We search 10 crystals that contain tin for a minimum direct gap of 3.35 eV, within 0.10 eV, calculating one candidate at a time with r2SCAN+SOC in the unnamed plane-wave code.

The table lists the volume per atom of every candidate, taken from earlier calculations.

| candidate | volume per atom (Å³) |
|---|---|
| NaGaSnS4 (I-4) | 26.0 |
| Ba2ZrSnO6 (Fm-3m) | 14.5 |
| Cu2ZnSnS4 (P-42c) | 19.8 |
| Si5SnN8 (Pm) | 11.3 |
| Si2SnO6 (C222) | 16.1 |
| Si4Sn (C2/m) | 22.7 |
| Cu2ZnSnS4 (I-42m) | 19.8 |
| MgSiSnO5 (Amm2) | 11.1 |
| WSnO5 (Pmc2_1) | 15.8 |
| Ti2SnPb3O9 (Cm) | 13.1 |

Earlier results for crystals that contain tin show that those with a larger volume per atom mostly have a smaller minimum direct gap. This guides the choice among the candidates. Starting with Cu2ZnSnS4 (P-42c), we obtain a minimum direct gap of 0.45 eV. Since the value falls short of the target, MgSiSnO5 follows, with a smaller volume per atom of 11.1 Å³. It yields 3.29 eV. That settles the search: this crystal is the one wanted.